Task: find the strain along [001] under uniaxial stress at which SiC (zinc blende) has a band gap of 1.285 eV (tolerance 0.020 eV). Calculations are run with PBE in CP2K. No settings other than -3, -2, -1 and 0 % can be run.

The search begins at 0 %, which gives 1.433 eV.
−2 % was chosen next, because the first run, made at one end of the range, had given a value that was too high and left settings on only one side. It gave 1.161 eV.
A straight line through the last two runs reaches the target at about −1.1 %. The nearest available setting, −1 %, gives 1.296 eV.
This is within the tolerance, and the search ends.

A record of all runs, in chronological order, is given below.

| strain (%) | band gap (eV) |
|---|---|
| 0 | 1.433 |
| −2 | 1.161 |
| −1 | 1.296 |